Here is how I searched 13 crystals that contain aluminium for a formation energy of −1.34 eV/atom, to within 0.06 eV/atom. Each candidate was calculated separately with SevenNet-l3i5 in SevenNet 0.13.0. For each candidate, the mean nearest-neighbour distance is known from calculations done before:

| candidate | mean nearest-neighbour distance (Å) |
|---|---|
| Al3InPN3 (Pm) | 1.979 |
| AlGa2InS6 (R3) | 2.434 |
| Sc2AlN3 (I4/mmm) | 2.093 |
| TiAlN2 (P-4m2) | 1.936 |
| AlCoNi (half-Heusler) | 2.353 |
| Sc2AlIn3N6 (Pm) | 2.223 |
| Ti3NbAl2C2 (P-6m2) | 2.315 |
| Sc2AlGaIn2N6 (Cm) | 2.012 |
| AlInCu2O4 (P-31m) | 1.914 |
| AlCoAgPt (P4mm) | 2.569 |
| AlB2N3 (Cmc2_1) | 1.616 |
| Al3P2N (I-4m2) | 2.156 |
| LaAl2BiO6 (P-3m1) | 1.977 |

Earlier results for crystals that contain aluminium show that those with a larger mean nearest-neighbour distance mostly have a higher formation energy, so I used that to guide my choice.

1. I started with Sc2AlGaIn2N6, whose formation energy came out at −0.82 eV/atom.
2. That was too high. I tried TiAlN2 next, with a mean nearest-neighbour distance of 1.936 Å, which is smaller, and found −1.31 eV/atom.

So this one fits, and I did not need to look further.